The question is which biaxial strain in the (001) plane gives Cr2WSi6 (C222) a volume per atom of 12.09 Å³, within 0.03 Å³. It was answered by calculations with PBEsol in VASP. Bear in mind that we can only look at -1, 0, +1 and +2 %, since those are the settings for which runs can be done here.

Starting from 0 %, the first result is 12.26 Å³. The value so far is too high. Since stretching a crystal usually gives it more volume, the next setting to try is -1 %, which gives 12.08 Å³. That meets the target within the tolerance, which ends the search after two runs.